## Search among films that contain indium for a crystal with a given ionisation energy

To find an ionisation energy of 5.300 eV within 0.090 eV among 11 films that contain indium, candidates are calculated one at a time with LDA in the unnamed code.

From earlier calculations, the candidates have the following band gaps.

```
candidate         crystal structure    film  band gap (eV)
ScInO3(0001)                    R-3  14.2 Å            3.0
In4As3N(11-20)                  R3m   8.1 Å            0.6
In2S3(11-20)                    R-3  12.9 Å            1.0
In3AsP2(11-20)                 P3m1   4.2 Å            1.6
InSb(110)               zinc blende  13.7 Å            0.5
InGaZnO4(11-20)                 R3m   4.9 Å            1.1
Y2ScInN4(11-20)                R-3m   8.3 Å            0.6
ScInCdO4(11-20)                 R3m   6.8 Å            1.6
YSc2In2N5(010)                 Imm2   6.9 Å            0.8
Ga2In3As2P3(010)               Imm2   4.0 Å            1.2
Al2InBSb4(11-20)                R3m   8.4 Å            0.6
```

The choice uses the trend found earlier for films that contain indium: a larger band gap mostly comes with a higher ionisation energy.

1. In3AsP2(11-20) comes first and gives 5.434 eV.
2. The value exceeds the target, so Ga2In3As2P3(010), with a smaller band gap of 1.2 eV, comes next and gives 5.290 eV.

This is the crystal sought, and the search ends.